Using PET-OMAD-S in UPET, we look for the pressure at which ZnCdSeS (P3m1) has a lattice parameter c of 13.226 Å, give or take 0.020 Å. We can only run the calculation at 0, 1, 2 and 4 GPa.

The starting point is 1 GPa, with a result of 13.313 Å. With the value too high at this point, the physics helps: pressure usually shortens the lattice parameters. Following that, the next setting is 4 GPa, which gave 13.171 Å.

The linear estimate from the last two runs is about 2.8 GPa. The nearest setting we can use is 2 GPa, and it gives 13.262 Å. This one does not resolve. The target, 13.226 Å, falls between the results for the neighbouring settings 2 GPa and 4 GPa, and both are outside the tolerance. 2 GPa is the closer of the two, giving 13.262 Å. A straight-line estimate places the target at about 2.8 GPa.